Below, the biaxial strain in the (0001) plane is varied for Hf5Ga3 (P6_3/mcm) until its in-plane stress lies within 0.6 GPa of 5.5 GPa. The calculations were done in UPET with PET-MAD-S 1.6. Results can be looked up for the settings -2.4, -1.2, +1.2 and +2.4 %, but not for any intermediate setting.

The search begins with a run at -1.2 %. The result is -3.5 GPa. We know that more stretching needs more tensile stress. With the value too low, the next run uses +2.4 % and gives 5.6 GPa. With this result the target of 5.5 GPa is met, and the search ends. For an exact value of 5.5 GPa, interpolation between the runs gives about +2.36 %.